## Biaxial strain in the (0001) plane as a means of adjusting the band gap of ScInN2 (P3m1)

Calculations with PBE in Quantum ESPRESSO 7.5 were used to find the biaxial strain in the (0001) plane at which ScInN2 (P3m1) has a band gap of 1.41 eV, within 0.01 eV. All structures were first relaxed with PBEsol, a method other than the one used here. Calculations are available only at -1, 0, +1 and +2 %.

The starting point was 0 %, which gave 1.48 eV. Since one run alone gives no direction and the value was too high, a second run followed at +2 %. It yielded 1.25 eV. Drawing a straight line through the last two results gives about +0.6 % for the target. The closest setting available, +1 %, gave 1.41 eV. This meets the tolerance. In total, the search required three runs.